# A survey of crystals of space group P3m1 in search of a wanted minimum optical phonon frequency

The question here is which of 17 crystals of space group P3m1 has a minimum optical phonon frequency of 35 cm⁻¹, within 3 cm⁻¹. The minimum optical phonon frequency is calculated with MACE-MPA-0 in MACE, one candidate at a time.

For each candidate the bulk modulus is already known from earlier calculations. These values are collected below.

```
candidate    bulk modulus (GPa)
HfNb2SiC2                 195.7
Cu2PtRh                   178.6
Mg3Zn2CuO6                126.2
NbMo3C2N2                 378.4
Hg6TeSe4S                  39.5
ZnCd2S3                    54.2
TaWMo2C4                  390.2
NbCrWN3                   339.7
ZrHfTiN3                  260.0
YAlAsN                     80.0
MgZnCdTe3                  37.2
MgHg2Te3                   34.9
GaIn3Sb2As2                44.9
Mg8TeSe3S4                 49.3
MgCd2SeS2                  48.4
MgCdCuO3                   99.8
Ta3NbN4                   226.8
```

In earlier results for crystals of space group P3m1, the bulk modulus and the minimum optical phonon frequency mostly rise together, those with a higher bulk modulus having a higher minimum optical phonon frequency. We follow this trend in choosing. The search opens with Hg6TeSe4S, whose minimum optical phonon frequency is 16 cm⁻¹. Since the result is too low, we move to Mg3Zn2CuO6, whose bulk modulus of 126.2 GPa is higher. Its result is 54 cm⁻¹. Following a straight line through the previous two results leads to a bulk modulus of about 82.8 GPa, so the next candidate is YAlAsN, at 80.0 GPa. It gives 100 cm⁻¹. The result for YAlAsN moved away from the target, against the rule of thumb, so the bulk modulus is evidently not all that matters. Since the result is too high, we move to GaIn3Sb2As2, whose bulk modulus of 44.9 GPa is lower. Its result is 31 cm⁻¹. From a linear estimate based on the last two candidates, a bulk modulus of about 46.9 GPa should meet the target. The nearest remaining crystal is MgCd2SeS2, with 48.4 GPa, and its result is 29 cm⁻¹. Against expectation, MgCd2SeS2 moved away from the target, a reminder that the bulk modulus is only a rough guide. Being below the target, this points to a higher bulk modulus, so we try ZnCd2S3 at 54.2 GPa. It yields 36 cm⁻¹. It matches the target of 35 cm⁻¹, and the search stops with this crystal.